For NbCl3O (P4_2/mnm), a density of 3.85 g/cm³ is wanted, with a tolerance of 0.03 g/cm³. The pressure is changed from run to run, and the density is calculated each time with PET-OMAD-S+D3(BJ) in UPET. It should be kept in mind that runs are possible at 0, 1.5, 3 and 4.5 GPa and at no other settings.

To begin with, a calculation is made at 0 GPa. It gives 3.33 g/cm³.

The result obtained so far is too low. This can be corrected by using the fact that pressure raises the density. On that basis 1.5 GPa is chosen, giving 3.56 g/cm³.

A straight line through the last two runs reaches the target at about 3.4 GPa. The nearest setting available is 3 GPa, where 3.71 g/cm³ is obtained.

By a linear estimate through the last two points, about 4.4 GPa would be needed. The run is therefore made at 4.5 GPa, the nearest available setting, and gives 3.84 g/cm³.

This is within the tolerance, so the search is complete.